Which value of the pressure gives Si7Ge (Cmm2) the wanted density

The aim was a density of 2.62 g/cm³ for Si7Ge (Cmm2), within 0.01 g/cm³, by varying the pressure. Calculations used PBE in GPAW 26.7.0. Only 0, 1.5, 3 and 4.5 GPa are available as settings for the runs.

The first run, at 0 GPa, gives 2.53 g/cm³. It is known that pressure raises the density. The result so far was too low, so the next setting was 1.5 GPa. This gave 2.58 g/cm³.

A straight line through the last two runs reaches the target at about 2.7 GPa. The nearest available setting is 3 GPa, which gives 2.62 g/cm³. This is within the tolerance, and the search ends.